For BN (wurtzite), which strain along [0001] under uniaxial stress gives a volume per atom of 6.01 Å³, within 0.01 Å³? I find out by running PBEsol+D3(BJ) calculations in VASP 6.6.1. You can choose among 0, +1.2, +2.4 and +3.6 %, since these are the settings at which runs can be done.

At 0 %, the first result is 5.82 Å³. The value so far is too low. Since stretching a crystal usually gives it more volume, I know which side to search on, and I try +2.4 % next. It gives 5.95 Å³.

By a straight line through the two most recent points, the target lies at about +3.5 %. At +3.6 %, the closest setting I can use, I get 6.01 Å³. That is within the tolerance, which ends the search.